Target: a volume per atom of 10.227 Å³ for Sc2AlInN4 (Pmmm), within 0.040 Å³. Setting to vary: pressure. Each value is calculated with LDA in CP2K. Only 0, 5, 10, 15 and 20 GPa can be used as settings.

We start at 0 GPa. The result is 10.630 Å³. So far the value is too high. Physics helps here: pressure lowers the volume per atom. The next run therefore uses 10 GPa and gives 10.199 Å³. Close enough. The search stops after two runs.